Using PBE in Quantum ESPRESSO, we calculate the elastic constant C13 of 13 crystals that contain tin one at a time until one reaches 88 GPa, within 3 GPa. Earlier calculations give the volume per atom of each candidate, as listed in the following table.

```
candidate,structure,volume per atom (Å³)
ZnSnO3,R32,11.9
MgSnN2,I-42d,14.3
SiGeSn2,R3m,29.0
Li2SnN2,P-3m1,10.3
AgAuSn,I4/mmm,20.8
WSn2,P6_422,20.0
SiSnC2,P3m1,13.4
SiSn,wurtzite,27.8
Si7Sn,I-42m,22.0
AuPdSn,I4/mmm,19.5
SiSn,P-6m2,27.9
Si5SnC6,P31m,11.3
GeSnS2,P4/mmm,22.7
```

The choice of candidates is guided by earlier results for crystals that contain tin, in which a larger volume per atom usually came with a lower elastic constant C13.

For SiGeSn2, the first candidate, the calculated elastic constant C13 is 22 GPa. Being below the target, this result leads us to MgSnN2, which has a smaller volume per atom of 14.3 Å³. The calculation returns 104 GPa. Being above the target, this result leads us to WSn2, which has a larger volume per atom of 20.0 Å³. The calculation returns 91 GPa. The search thus ends with this crystal, which matches the target of 88 GPa within the tolerance. In total it took three runs.